The target is a volume per atom of 14.311 Å³ for Co3S4 (Fd-3m), with an accepted deviation of 0.020 Å³. The required biaxial strain in the (110) plane is found from a series of PBE calculations in VASP. No setting other than -1.5, -0.75, 0, +0.75 and +1.5 % can be used in a run.

Starting at -0.75 %, the first result is 14.201 Å³. Because stretching a crystal usually gives it more volume and the current value is too low, +0.75 % is chosen for the next run. It yields 14.418 Å³. A straight line through the last two runs reaches the target at about +0.01 %. The nearest available setting, 0 %, is used next and gives 14.307 Å³. The search therefore ends, the target of 14.311 Å³ having been reached within the tolerance after three runs.